## Lattice parameter a of CdHgI4 (P-4m2) as a function of share of I replaced by Te

At which share of I replaced by Te does the lattice parameter a of CdHgI4 (P-4m2) reach 4.155 Å, within 0.010 Å? PBE+D3(BJ) calculations in VASP 6.6.1 are used to find out. Runs are available only at 0, 6.25, 12.5 and 25 %.

A first calculation at 6.25 % yields 4.384 Å. The result is above the target. To learn the direction, a run at 12.5 % follows, which gives 4.383 Å. The change was in the right direction but too small. Going further, to 25 %, gives 4.157 Å. The search is complete after three runs, since this value is within the tolerance.